This section looks for a maximum zone-centre phonon frequency without LO shift of 208.3 cm⁻¹, within 20.0 cm⁻¹, among 12 crystals of space group C2/m. We compute the maximum zone-centre phonon frequency without LO shift of each candidate separately, with MACE-MPA-0+D3(BJ) in MACE. The bulk modulus of each candidate is known from earlier calculations. The values are listed below.

<table>
<tr><th>candidate</th><th>bulk modulus (GPa)</th></tr>
<tr><td>LiBiBr4</td><td>13</td></tr>
<tr><td>Zr2Hf3S10</td><td>47</td></tr>
<tr><td>LiBiI4</td><td>14</td></tr>
<tr><td>LaTaSn2O6</td><td>91</td></tr>
<tr><td>HfSn4S10</td><td>43</td></tr>
<tr><td>LaTaPb2O6</td><td>123</td></tr>
<tr><td>HfSn2Se6</td><td>27</td></tr>
<tr><td>BiSbTe2Se</td><td>34</td></tr>
<tr><td>LiBiCl4</td><td>12</td></tr>
<tr><td>LaMg2TaO6</td><td>127</td></tr>
<tr><td>Bi2Sb2Te3S3</td><td>30</td></tr>
<tr><td>ZnCd3Cl8</td><td>20</td></tr>
</table>

The choice follows a trend seen in earlier results for crystals of space group C2/m. Those with a higher bulk modulus mostly have a higher maximum zone-centre phonon frequency without LO shift. The search begins with Zr2Hf3S10, which gives a maximum zone-centre phonon frequency without LO shift of 331.8 cm⁻¹. This is too high. So a crystal with a lower bulk modulus is next: HfSn2Se6, with a bulk modulus of 27 GPa. It gives 205.5 cm⁻¹. This crystal meets the target of 208.3 cm⁻¹. No more candidates need testing.